To find the pressure that brings the lattice parameter a of RhRu (C2) to 8.06 Å (within 0.01 Å), I ran a series of PET-OMAD-S calculations with UPET 0.3.1. For this one, runs can be done at 0, 4, 8, 12 and 16 GPa and nowhere in between.

A first calculation at 8 GPa comes out at 7.99 Å.
At this point the result is too low. The physics helps here: pressure usually shortens the lattice parameters. So 4 GPa is the sensible next step, and it returns 8.02 Å.
Drawing a straight line through the last two points puts the target near -1.3 GPa. The closest setting I can use is 0 GPa, and it gives 8.06 Å.
That meets the target within the tolerance, and the search ends here.

To keep things easy to follow, all runs are collected below in the order they were done.

| pressure (GPa) | a (Å) |
|---|---|
| 8 | 7.99 |
| 4 | 8.02 |
| 0 | 8.06 |